This search asks which share of S replaced by Te gives PbS (rock salt) a density of 7.57 g/cm³, to within 0.03 g/cm³. Each step is a PBE calculation in VASP. We can compute the crystal only at 0, 25, 50, 75 and 100 %.

A first calculation at 75 % yields 7.71 g/cm³. We are above the target but cannot yet tell which way to move, so the next run uses 25 % and returns 7.45 g/cm³. A straight line through the last two runs reaches the target at about 48 %. The nearest available setting is 50 %, and it gives 7.57 g/cm³. That meets the target of 7.57 g/cm³ within the tolerance, so no further runs are needed.